**Finding the share of V replaced by Hf at which VSiGe (F222) has the required mean nearest-neighbour distance**

For VSiGe (F222), the share of V replaced by Hf that gives a mean nearest-neighbour distance of 2.69 Å, within 0.01 Å, is sought here with SevenNet-0 in SevenNet 0.13.0. Calculations can be carried out only at the following settings: 0, 25, 50, 75 and 100 %.

A first run at 50 % yields 2.64 Å. A second run at 100 % is needed, as the value is too low and one point does not show the direction. It gives 2.69 Å. This meets the target of 2.69 Å within the tolerance, and no further runs are needed after two runs.